The question here is which of 14 crystals of space group P4/nmm has a maximum zone-centre phonon frequency without LO shift of 3535 cm⁻¹, within 20 cm⁻¹. The maximum zone-centre phonon frequency without LO shift is calculated one candidate at a time with PBEsol in VASP. Previous calculations have established the mean nearest-neighbour distance of each candidate. These values are collected here.

```json
[
  {"candidate": "CsNaS", "mean nearest-neighbour distance (Å)": 3.06},
  {"candidate": "WS3", "mean nearest-neighbour distance (Å)": 2.21},
  {"candidate": "ZrHfN2", "mean nearest-neighbour distance (Å)": 2.24},
  {"candidate": "SnPbSe2", "mean nearest-neighbour distance (Å)": 2.98},
  {"candidate": "V2Pd", "mean nearest-neighbour distance (Å)": 2.55},
  {"candidate": "RbAgS", "mean nearest-neighbour distance (Å)": 2.87},
  {"candidate": "Na2BH4ClO4", "mean nearest-neighbour distance (Å)": 1.37},
  {"candidate": "KMgAs", "mean nearest-neighbour distance (Å)": 2.96},
  {"candidate": "CsAgCl2", "mean nearest-neighbour distance (Å)": 2.76},
  {"candidate": "ScTiSi", "mean nearest-neighbour distance (Å)": 2.71},
  {"candidate": "KMgP", "mean nearest-neighbour distance (Å)": 2.88},
  {"candidate": "BaCdSbF", "mean nearest-neighbour distance (Å)": 2.78},
  {"candidate": "ZrPtGe2", "mean nearest-neighbour distance (Å)": 2.69},
  {"candidate": "HfAu", "mean nearest-neighbour distance (Å)": 2.82}
]
```

The choice of candidates is guided by earlier results for crystals of space group P4/nmm, in which a larger mean nearest-neighbour distance mostly came with a lower maximum zone-centre phonon frequency without LO shift.

1. For V2Pd, the first crystal calculated, the result is 330 cm⁻¹.
2. Since the value is too low, the next candidate is Na2BH4ClO4, with a smaller mean nearest-neighbour distance of 1.37 Å. Its result is 3527 cm⁻¹.

Since this is within the tolerance of the target, no further crystals need to be examined.